**ScSe (rock salt): matching a target mean nearest-neighbour distance through the share of Se replaced by N**

In this example we wanted to know at which share of Se replaced by N the mean nearest-neighbour distance of ScSe (rock salt) reached 2.74 Å, within 0.02 Å. We answered this with PBE calculations in VASP. We could only run calculations at 0, 25, 50, 75 and 100 %, so we limited the search to these settings.

Our first run was at 100 %. It gave 2.26 Å. We had started at one end of the range, and the result there was already too low. Because no setting lay further out on that side, the search could only continue in the other direction. The next run used 75 % and returned 2.40 Å. A straight line through the last two runs reached the target at about 14 %. The nearest setting available was 25 %, which gave 2.64 Å. Using a linear estimate from the last two runs, we expected the target at about 4 %. The run at 0 %, the nearest available setting, gave 2.74 Å. That was close enough, and the search ended here.